Finding the strain along [001] under uniaxial stress that gives Si (I-43m) a chosen volume per atom

Task: find the strain along [001] under uniaxial stress that gives Si (I-43m) a volume per atom of 22.008 Å³, within 0.030 Å³. The answer comes from LDA calculations done in GPAW. The search is limited to the settings 0, +1.2, +2.4 and +3.6 %, since runs are possible there and nowhere else.

At 0 %, the first value is 21.679 Å³. The current result is too low, and stretching a crystal usually gives it more volume. The search therefore continues with +1.2 %, which gives 21.806 Å³. By a linear estimate from the last two runs, the target lies at about +3.1 %. The next run uses the nearest setting, +3.6 %, and gives 22.069 Å³. Between +1.2 % and +3.6 % the value passes the target. A run at +2.4 % in that range gives 21.936 Å³. The target of 22.008 Å³ falls between two neighbouring settings, +2.4 % and +3.6 %. Neither result is close enough. The closer of the two is +3.6 %, which gives 22.069 Å³. Drawing a straight line between the results, the target corresponds to about +3.0 %.